On the dependence of the mean nearest-neighbour distance of CaMg2As2 (P-3m1) on biaxial strain in the (0001) plane

The aim is to find, by calculation with PBEsol in VASP, the biaxial strain in the (0001) plane for which the mean nearest-neighbour distance of CaMg2As2 (P-3m1) equals 2.7495 Å within 0.0020 Å. Calculations are available at -0.75, 0, +0.75 and +1.5 % and at no other settings.

The first run, at 0 %, gives 2.7217 Å. It is known that stretching a crystal usually moves its atoms apart. Given a value that is too low, the search turns to +1.5 %, where the result is 2.7502 Å. Here the result agrees with the target of 2.7495 Å to within the tolerance, and the search closes after two runs.